This search covers 11 crystals that contain germanium. The target density is 10.430 g/cm³, with a tolerance of 0.300 g/cm³. One candidate at a time is calculated with AM05, using SIESTA. For every candidate, the mean atomic mass is known beforehand. The following table gives it.

```json
[
  {"candidate": "MgGeAs2 (P3m1)", "mean atomic mass (u)": 61.7},
  {"candidate": "CsGeI3 (cubic perovskite)", "mean atomic mass (u)": 117.2},
  {"candidate": "SrGeN2 (P4/nmm)", "mean atomic mass (u)": 47.1},
  {"candidate": "LiCu2Ge (Heusler)", "mean atomic mass (u)": 51.7},
  {"candidate": "NiPd2PtGe4 (Pm)", "mean atomic mass (u)": 94.6},
  {"candidate": "GeSnP2 (I-42d)", "mean atomic mass (u)": 63.3},
  {"candidate": "InAg9GeBi (P3m1)", "mean atomic mass (u)": 113.9},
  {"candidate": "Si5GeSn2 (P1)", "mean atomic mass (u)": 56.3},
  {"candidate": "Si3GeO8 (P3m1)", "mean atomic mass (u)": 23.7},
  {"candidate": "TiGeO4 (P-4m2)", "mean atomic mass (u)": 30.7},
  {"candidate": "TaGe (rock salt)", "mean atomic mass (u)": 126.8}
]
```

Earlier results for crystals that contain germanium show a pattern. Those with a higher mean atomic mass mostly have a higher density. This guides our choice among them.

We start with SrGeN2. The calculation gives 5.520 g/cm³. Since the result is too low, the next candidate has a higher mean atomic mass. It is InAg9GeBi, whose mean atomic mass is 113.9 u. The calculation gives 10.293 g/cm³. This is within the tolerance of the target. This crystal is the one we were looking for.